### Finding a crystal with a set elastic constant C12 among crystals that contain yttrium

Aim: among 9 crystals that contain yttrium, find one with an elastic constant C12 of 133.95 GPa (tolerance 4.00 GPa). Each candidate is calculated in turn with MACE-MPA-0, using MACE. Previously calculated mean nearest-neighbour distance per candidate:

| candidate | structure | mean nearest-neighbour distance (Å) |
|---|---|---|
| Y3AlO | Pm-3m | 2.577 |
| YSc2Al2N5 | R-3m | 2.184 |
| YGa2 | P6/mmm | 2.691 |
| YSb | rock salt | 3.110 |
| YAlRu3Si | P6_3/mmc | 2.582 |
| Y2Sc2AlN5 | R3m | 2.275 |
| YTaSiGeO8 | I-4m2 | 1.790 |
| LaYCr2O6 | R3 | 2.067 |
| Y2CoO4 | I4/mmm | 2.040 |

Within crystals that contain yttrium, earlier results suggest that a larger mean nearest-neighbour distance mostly means a lower elastic constant C12. Candidates picked with that in mind. Began with YSb and got 18.10 GPa. The value is too low, so the next pick has a smaller mean nearest-neighbour distance. LaYCr2O6, with 2.067 Å, gives 147.82 GPa. The last two results, joined by a straight line, meet the target at a mean nearest-neighbour distance of about 2.179 Å. Of the remaining crystals, YSc2Al2N5 (2.184 Å) is closest. It gives 133.60 GPa. This crystal meets the target of 133.95 GPa. Search ended after three runs.